### Searching among crystals of space group P4/mmm for a given formation energy

Among 12 crystals of space group P4/mmm, the search is for a crystal with a formation energy of −0.85 eV/atom, within 0.10 eV/atom, and the candidates are taken one by one and calculated with PBEsol using VASP.

Earlier calculations have already provided the mean nearest-neighbour distance for every candidate, and these values are collected below.

<table>
<tr><th>candidate</th><th>mean nearest-neighbour distance (Å)</th></tr>
<tr><td>Ta2WMo3</td><td>2.744</td></tr>
<tr><td>KLaSn2O6</td><td>2.185</td></tr>
<tr><td>La3Al2FeO9</td><td>2.041</td></tr>
<tr><td>NaLaTi2O6</td><td>2.077</td></tr>
<tr><td>La2ScTiO6</td><td>2.132</td></tr>
<tr><td>CoNi2Cu4Pt</td><td>2.501</td></tr>
<tr><td>Sc2CoPb</td><td>2.805</td></tr>
<tr><td>Fe2Pd5Pt</td><td>2.702</td></tr>
<tr><td>Al3RhRu2</td><td>2.566</td></tr>
<tr><td>LiAuSe</td><td>2.492</td></tr>
<tr><td>SrHf2SnO6</td><td>2.214</td></tr>
<tr><td>Ce3ZrO8</td><td>2.289</td></tr>
</table>

Earlier results for crystals of space group P4/mmm show that those with a larger mean nearest-neighbour distance mostly have a higher formation energy, and this trend guides the choice of candidates. The first candidate is Fe2Pd5Pt, and its formation energy is calculated to be −0.10 eV/atom. Since this is too high, a crystal with a smaller mean nearest-neighbour distance is taken next: Al3RhRu2, with a mean nearest-neighbour distance of 2.566 Å, which gives −0.81 eV/atom. The search concludes with Al3RhRu2, which reaches −0.81 eV/atom and so meets the target of −0.85 eV/atom after two runs.